Selecting among crystals of three elements by elastic constant C11

We look among 9 crystals of three elements for one with an elastic constant C11 of 311.62 GPa, to within 4.00 GPa. Each candidate is calculated separately with PBEsol+D3 in SIESTA. The table below lists the volume per atom of each candidate, taken from earlier calculations.

| candidate | volume per atom (Å³) |
|---|---|
| ZnCdSe2 (P3m1) | 25.1 |
| Zn3Te2S (I-4m2) | 24.0 |
| MgCdS2 (R3m) | 23.5 |
| AlAgO2 (I-42d) | 12.4 |
| Ag2SiF6 (Fm-3m) | 12.0 |
| AlAgO2 (R-3m) | 10.9 |
| CdZnS2 (R3m) | 21.6 |
| ZnCdTe2 (R3m) | 30.6 |
| LiInS2 (R-3m) | 18.1 |

For crystals of three elements, previous results indicate that the elastic constant C11 mostly falls as the volume per atom rises: a larger volume per atom tends to mean a lower elastic constant C11. The choice of candidate follows this trend. We start with MgCdS2. It gives 91.61 GPa. The result falls short, so we pick AlAgO2 (R-3m), with a smaller volume per atom of 10.9 Å³. Its result is 314.00 GPa. This crystal meets the target of 311.62 GPa within the tolerance, so it is the one we were looking for, found after two runs.